Target: a minimum direct gap of 1.334 eV, within 0.080 eV. Candidates: 11 crystals that contain magnesium. Method: PBE in CP2K 2026.2, one candidate at a time. Earlier calculations give the formation energy of every candidate. The values are listed below.

| candidate | structure | formation energy (eV/atom) |
|---|---|---|
| MgCuF3 | P2/m | -2.3583 |
| MgScGaO4 | R3m | -2.6443 |
| Mg2ZrSnS6 | R3 | -1.0690 |
| Lu2MgO4 | I4/mmm | -2.9203 |
| Mg2ScVO6 | Cc | -2.6305 |
| MgCd5S6 | Cm | -0.8040 |
| CaMg2HgS4 | R3m | -1.1816 |
| MgZn2WO6 | I4/m | -1.7665 |
| CaMgTi2O6 | Imm2 | -2.9688 |
| CaMgZnN2 | P2/c | -0.5958 |
| BaSrMg4Sb4 | P-3m1 | -0.7428 |

For crystals that contain magnesium, earlier results link the two properties. Those with a higher formation energy mostly have a smaller minimum direct gap. The next candidate is chosen on this basis.

First candidate: CaMg2HgS4. Result: 1.613 eV. Too high. We pick a candidate with a higher formation energy, MgCd5S6 (-0.8040 eV/atom). The result is 1.363 eV. This is the crystal the search looked for.